This search looks for the pressure that brings the density of ScTaO4 (Cmc2_1) to 7.028 g/cm³ within 0.050 g/cm³. All runs use PBEsol in VASP. Only the settings 0, 5, 10 and 15 GPa were available for the runs.

At 0 GPa, the first run yields 6.338 g/cm³. So far the result is too low, and because pressure raises the density, the search moves to 10 GPa. There the calculation gives 6.909 g/cm³. Since the value moved toward the target without reaching it, the setting is pushed on to 15 GPa. The result is 7.139 g/cm³. No available setting reaches the target of 7.028 g/cm³ within the tolerance. It lies between the results for the neighbouring settings 10 GPa and 15 GPa, but neither comes close enough. The closest is 15 GPa, with 7.139 g/cm³, and a straight line between the two results reaches 7.028 g/cm³ at about 12.6 GPa.